Which of 8 crystals of space group P4/mmm that contain nitrogen has a basal-plane product of resistivity and mean free path of 6.5 ×10⁻¹⁶ Ω m², within 0.2 ×10⁻¹⁶ Ω m²? To answer this, the basal-plane product of resistivity and mean free path of one candidate after another is calculated with r2SCAN in the unnamed code. Previous calculations supply the Fermi velocity of all candidates, as shown in the table below.

| candidate | mean Fermi velocity (×10⁵ m/s) |
|---|---|
| Zr2CN | 8.5 |
| HfNbCN | 8.0 |
| TiTaCN | 8.2 |
| HfTiN2 | 7.5 |
| ZrHfCN | 9.0 |
| HfTaCN | 9.2 |
| TiNbCN | 7.7 |
| ZrTiN2 | 7.4 |

In earlier results for crystals of space group P4/mmm that contain nitrogen, candidates with a higher Fermi velocity have mostly had a larger basal-plane product of resistivity and mean free path. This is used here to narrow the choice.

1. The first calculation, for HfTaCN, yields a basal-plane product of resistivity and mean free path of 7.5 ×10⁻¹⁶ Ω m².
2. To bring the value down toward the target, we move to a lower Fermi velocity with ZrHfCN, whose Fermi velocity is 9.0 ×10⁵ m/s. Its result is 11.9 ×10⁻¹⁶ Ω m².
3. The result for ZrHfCN went in the opposite direction to what the rule of thumb suggests, so the Fermi velocity is not the whole story. We go on with the search. Since the last result is too high, ZrTiN2 is chosen next for its lower Fermi velocity of 7.4 ×10⁵ m/s. The calculation gives 6.4 ×10⁻¹⁶ Ω m².

This is the crystal the search was looking for, so no further candidates need to be checked.